**Searching films with (010) faces for a target ionisation energy**

This entry identifies which of 15 films with (010) faces has an ionisation energy of 4.712 eV, within 0.100 eV. It calculates the ionisation energy for one candidate at a time with HSE06@PBE in GPAW 26.7.0. The crystal structures come from an earlier relaxation with a different method, PBEsol. Each candidate already has a calculated band gap from earlier work, listed here:

| candidate | crystal structure | film | band gap (eV) |
|---|---|---|---|
| Ga5SbAs4(010) | Imm2 | 10.2 Å | 0.86 |
| Al4GaAs5(010) | Imm2 | 10.1 Å | 1.37 |
| Si3Ge2Sn(010) | Imm2 | 8.1 Å, H-capped | 1.53 |
| Na3AlGeSe(010) | Ima2 | 20.6 Å | 0.95 |
| Mg2CdO3(010) | Immm | 6.7 Å | 3.35 |
| Pt2GeCO2(010) | Pc | 10.8 Å | 0.94 |
| Ta2O5(010) | Cmmm | 6.5 Å | 3.79 |
| ZrGeO4(010) | Cmmm | 10.0 Å | 2.55 |
| Ge2N2O(010) | Cc | 8.1 Å | 3.13 |
| SrCl2(010) | Pnnm | 10.0 Å | 6.42 |
| Ga3AlN4(010) | Cm | 4.7 Å | 2.69 |
| GaInS3(010) | Cc | 10.0 Å | 1.46 |
| Ge3Te2S(010) | Cm | 4.0 Å | 1.16 |
| K4SeC4S3N4(010) | – | 13 Å, Se at the surface | 5.14 |
| AlIn2N3(010) | Imm2 | 20.3 Å | 1.55 |

For films with (010) faces, earlier results link a larger band gap to a higher ionisation energy in most cases. The choice of the next candidate follows this trend.

The first result, for Mg2CdO3(010), is 6.218 eV.

The result exceeds the target. The search moves to a smaller band gap and takes Si3Ge2Sn(010) (1.53 eV), which gives 4.757 eV.

The crystal therefore fits the target, which ends the search.